**Target formation energy among crystals that contain hafnium**

Which of 15 crystals that contain hafnium has a formation energy of -1.8329 eV/atom, within 0.1000 eV/atom? The formation energy is calculated with PBEsol in GPAW, one candidate at a time. Each candidate's volume per atom, taken from earlier calculations, is listed below.

```
candidate    structure  volume per atom (Å³)
HfSn2Pb3S9        Cmmm                24.815
HfSnO4            Cmmm                12.364
HfTiSi4           P2/c                14.882
Sr3Sc2HfO9       P-3m1                13.744
Sr2HfPbO6         I4/m                14.058
SrHf7             Pmm2                23.127
ZrHf2TiVN5        Imm2                10.609
Hf2SiGeTe8        Pmmm                30.133
BaZrHfSnO6         I-4                14.034
Zr3Hf            P-6m2                22.222
Zr2HfNbN4        P-6m2                11.286
Hf2TiSnO8         Immm                11.919
HfTi3N4         P4/mmm                 9.981
Zr3HfSi4Ge4       C222                16.793
CaHfFe4          F-43m                14.196
```

For crystals that contain hafnium, earlier results link a larger volume per atom mostly to a higher formation energy. The next candidate is picked accordingly. Zr3HfSi4Ge4 comes first and yields -0.6325 eV/atom. Too high. Next is ZrHf2TiVN5, whose volume per atom is smaller (10.609 Å³). Result: -1.7092 eV/atom. To come down, the search turns to a smaller volume per atom: HfTi3N4 (volume per atom 9.981 Å³) yields -1.8709 eV/atom. This crystal is therefore the answer, found after three runs.